Calculations with PBEsol in VASP determine the pressure at which the longitudinal speed of sound of ZnCO3 (R-3c) comes to 6.98 km/s, within 0.04 km/s. The accessible settings are limited to 0, 2.5, 5 and 10 GPa.

The first run, at 10 GPa, gives 7.54 km/s. The first run used an extreme setting and gave a value that is too high, which leaves settings on one side only. The next is 2.5 GPa, giving 7.00 km/s. With 7.00 km/s at 2.5 GPa, the target is reached after two runs.